Our goal here: a lattice parameter a of 3.8415 Å for Rh (fcc), within 0.0100 Å, by choosing the right share of Rh replaced by Ag. All runs are done with PBEsol in VASP. The settings we are able to run are 0, 25, 75 and 100 %, and no others.

Our starting point is 0 %, with a result of 3.7792 Å. The first run, at the outermost setting, gave a value that is too low. With that, the search can only move in one direction. Next comes 75 %, with a result of 3.9833 Å.

From the last two runs, a linear estimate puts the target at roughly 23 %. We run at 25 %, as close as we can get, and obtain 3.8469 Å. This value is close enough to the target, and we stop after three runs.

The table below lists every run described above, in the order in which it was made.

\begin{tabular}{lr}
\hline
share replaced (\%) & a (Å) \\
\hline
0 & 3.7792 \\
75 & 3.9833 \\
25 & 3.8469 \\
\hline
\end{tabular}